Using Elk 10.4.9 with LDA, we look for the shear strain between [100] and [001] at which the minimum direct gap of ScInN2 (P4/mmm) comes to 0.76 eV, to within 0.01 eV. Structures used here were relaxed beforehand with PBEsol. Sampling is restricted to 0, +1.12, +2.25 and +3.38 %, with nothing in between.

A first calculation at 0 % returns 0.87 eV. With the first run at a limit of the range and its value too high, the remaining choices all lie on one side. The run at +2.25 % yields 0.81 eV.

Drawing a straight line through the last two points puts the target near +4.1 %, so +3.38 % comes next and gives 0.76 eV. This falls within the tolerance, so the search for 0.76 eV ends with three runs.